# Selecting from crystals of space group P-4m2 by effective electron mass

Runs with PBE in CP2K 2026.2 are used to find a crystal with an effective electron mass of 0.553 mₑ, within 0.020 mₑ. There are 16 crystals of space group P-4m2 to choose from, and they are calculated one at a time.

The band gap of each candidate is known from earlier calculations. The table lists these values.

| candidate | band gap (eV) |
|---|---|
| InBN2 | 0.67 |
| ScAlN2 | 2.16 |
| MgZnO2 | 1.72 |
| ZnCdSe2 | 0.67 |
| Ba2Zr2N3F3 | 1.73 |
| KLiSnN2 | 0.53 |
| KLiHfN2 | 1.81 |
| CdPbSe2 | 0.71 |
| Al2Ga2Sb3As | 0.36 |
| ZrHfGe2O8 | 0.88 |
| RbScZnN2 | 0.76 |
| BaNa2Sr3Li2H12 | 1.63 |
| ZnCd3S4 | 1.13 |
| KLiZrN2 | 1.98 |
| Cd2TeS | 0.40 |
| Hf2Si4GeSnO16 | 1.33 |

For crystals of space group P-4m2, earlier results link band gap and effective electron mass. A higher value of one mostly comes with a higher value of the other. The choice of candidates follows this.

A first calculation for MgZnO2 yields an effective electron mass of 0.243 mₑ. This result is too low. A crystal with a larger band gap is therefore next. This is ScAlN2, with a band gap of 2.16 eV. It gives 0.642 mₑ. The last two results define a straight line. It reaches the target at a band gap of about 2.06 eV. KLiZrN2 is nearest among those left, at 1.98 eV, and it gives 0.612 mₑ. The target is lower than this. A smaller band gap is needed. KLiHfN2, with 1.81 eV, yields 0.550 mₑ. This is within the tolerance. This crystal is the one sought.